### Finding the pressure at which Zr2SiGeO8 (R3m) reaches a given volume per atom

The target is a volume per atom of 24.58 Å³ for Zr2SiGeO8 (R3m), within 0.07 Å³, and the setting to find is the pressure. The runs used PBE in VASP. Runs are possible only at 0, 1.5, 3 and 6 GPa.

I started at 0 GPa, which gives 24.91 Å³. The value so far is too high. Since pressure lowers the volume per atom, the next run was 3 GPa, which gave 24.19 Å³. A linear estimate through the last two runs gives about 1.4 GPa. 1.5 GPa is the nearest setting there, with 24.54 Å³. The result is within the tolerance. The search is finished after three runs.